The task was to find the biaxial strain in the (100) plane that brought the volume per atom of ScPb2SbO6 (Imm2) to 12.972 Å³, within 0.020 Å³. Calculations were done with LDA in CP2K. Only the settings -2.4, -1.6, -0.8 and 0 % were accessible to the calculations.

We started at 0 %, which gave 13.252 Å³. Because stretching a crystal usually gives it more volume, and the value so far was too high, we moved to −0.8 %. It gave 13.110 Å³. Following a straight line through the previous two runs to about −1.58 %, we ran at the nearest setting, −1.6 %, and obtained 12.971 Å³. It was within the tolerance, so the search stopped there.